Using SIESTA with LDA, we calculate the density of 12 crystals that contain copper one at a time until one comes within 0.300 g/cm³ of 13.120 g/cm³.

We already know the mean atomic mass of each candidate, collected in the table below.

| candidate | structure | mean atomic mass (u) |
|---|---|---|
| Al2CuAgTe4 | I-4 | 91.97 |
| Cu2Pt | cubic Laves | 107.39 |
| Sr2CaCu2Bi2O8 | I4/mmm | 59.22 |
| NiCu2Sn | Pm | 76.12 |
| Al2CuAgO4 | P-6m2 | 36.17 |
| Cu6AuPt | Fm-3m | 96.67 |
| CuPbSe2 | P4/mmm | 107.17 |
| Cu3Au3Sn2 | Amm2 | 127.37 |
| CuI | rock salt | 95.22 |
| GaCuBr4 | C2/m | 75.48 |
| Al2CuRu | P4/mmm | 54.64 |
| NiCu2Ag | I-4m2 | 73.41 |

Among crystals that contain copper, earlier results indicate that the mean atomic mass and the density tend to rise together. This is used to guide the choice. The search opens with GaCuBr4, and its density is 5.338 g/cm³. Since the result is below the target, the next candidate should have a higher mean atomic mass. We pick Cu2Pt (107.39 u), which gives 14.734 g/cm³. The last two results, joined by a straight line, suggest a mean atomic mass of about 101.91 u. The closest remaining match is Cu6AuPt, with 96.67 u, giving 13.219 g/cm³. That settles it: this is the crystal the search set out to find.